Which of 8 crystals of space group P-3m1 has a density of 5.9 g/cm³, within 0.3 g/cm³? The density is calculated for one candidate at a time, with MACE-MPA-0 in MACE.

The following table gives the known mean atomic mass of each candidate.

| candidate | mean atomic mass (u) |
|---|---|
| Zn2Cd4Se3S3 | 76.1 |
| TaNb2C3 | 67.1 |
| RbK2Cr2AgO8 | 36.0 |
| BaCu2GeO4 | 50.1 |
| W2MoO9 | 50.6 |
| Ag2Au3Pd4Sn3 | 132.4 |
| CoRu5 | 94.0 |
| K2PtC2 | 59.5 |

Earlier results for crystals of space group P-3m1 show that those with a higher mean atomic mass mostly have a higher density. This was used to guide the choice of candidates.

First, BaCu2GeO4 is calculated, giving a density of 4.9 g/cm³. Since the value is too low, a candidate with a higher mean atomic mass is chosen. K2PtC2 (59.5 u) gives 4.1 g/cm³. Against expectation, K2PtC2 gives a value further from the target. The mean atomic mass thus does not account for everything, and further candidates are calculated. A crystal with a higher mean atomic mass is required, as the last value is too low. Zn2Cd4Se3S3, whose mean atomic mass is 76.1 u, yields 6.1 g/cm³. The target 5.9 g/cm³ is thereby met, so this crystal was taken as the one looked for.